Progress on matching a set minimum direct gap among crystals of space group Amm2

The question for this part of the work was which of 11 crystals of space group Amm2 reaches a minimum direct gap of 1.55 eV, within 0.06 eV. We answered it with rev-vdW-DF2 calculations in VASP 6.6.1, one candidate after another. Previous calculations provide the formation energy for all candidates, which are summarised in the table that follows.

```
candidate,formation energy (eV/atom)
InBAsN,-0.0720
MgGeO2,-1.8471
AlB7N8,-1.1788
GaBAsN,-0.2523
AlBAsN,-0.5512
MgGe3O4,-1.5547
Sn6Se5S,-0.4858
VSn2SbO6,-1.7052
GePbSeS,-0.3616
Al2B4As3N3,-0.0688
Tl2ICl,-0.9469
```

Since earlier work on crystals of space group Amm2 found that a higher formation energy usually accompanies a smaller minimum direct gap, the candidates were chosen with this in mind. The search opened with VSn2SbO6, which gave 1.22 eV. That was lower than wanted, so the search continued with MgGeO2, which has a lower formation energy at -1.8471 eV/atom. Its result was 1.52 eV. That matches the target of 1.55 eV, and the search was complete.